### Selecting from crystals that contain selenium by volume per atom

Which of 11 crystals that contain selenium has a volume per atom within 0.40 Å³ of 23.10 Å³? Candidates are calculated one by one with LDA in CP2K 2026.2.

Each candidate's mean atomic mass is known beforehand and is given in the table below.

| candidate | mean atomic mass (u) |
|---|---|
| InFeH2Se4 (Pm) | 61 |
| Ge2TeSe (Pm) | 88 |
| Sn2SeS3 (R-3m) | 69 |
| Zn2SeS (Amm2) | 60 |
| MnZnSe2 (Cm) | 70 |
| Zn2SnSeS2 (Imm2) | 65 |
| Ga2TeSe (P6_3mc) | 87 |
| Cd6Te2Se3S (P3m1) | 100 |
| MgHg2Te2Se (P3m1) | 127 |
| Mo2TeSe2S (Pm) | 85 |
| ZnGa2Se4 (I-4) | 74 |

To steer the search, the trend from earlier results for crystals that contain selenium is used. Where the mean atomic mass is higher, the volume per atom is mostly larger as well.

The first candidate is Cd6Te2Se3S, with a volume per atom of 28.94 Å³. Since the value is above the target, a crystal with a lower mean atomic mass is chosen next. This is ZnGa2Se4 (74 u), which gives 22.92 Å³. The value falls inside the tolerance. This is the crystal the search was for.